The aim is to find, among 9 single layers, one with an effective hole mass of 2.30 mₑ (tolerance 0.08 mₑ). Each candidate is calculated in turn with PBE in FLEUR MaX-R8.1. Relaxation of the structures was done earlier with PBEsol. Each candidate's minimum direct gap, from earlier calculations:

```
candidate  minimum direct gap (eV)
InBCO                         0.81
LiBiCl4                       3.20
PbI2                          2.91
KBiCl4                        2.93
MoSe2                         1.58
ScBCO                         0.48
GaBCO                         1.43
WO2                           1.99
PbCl2                         3.70
```

The choice is guided by earlier results for single layers: where the minimum direct gap is larger, the effective hole mass is mostly larger. Starting with GaBCO, the effective hole mass comes out as 0.40 mₑ. Below the target, hence KBiCl4 next, whose minimum direct gap of 2.93 eV is larger. Result: 4.59 mₑ. A straight line through the last two results puts the target at a minimum direct gap of about 2.11 eV. Closest among those left is WO2 (1.99 eV), which gives 0.79 mₑ. Since the value is too low, we pick PbI2 with its larger minimum direct gap (2.91 eV) and obtain 1.15 mₑ. The search ends without a match. The results so far and the search rule put the wanted minimum direct gap between 2.91 eV and 2.93 eV, and no untried candidate falls in that range. The closest result was that of PbI2, at 1.15 mₑ.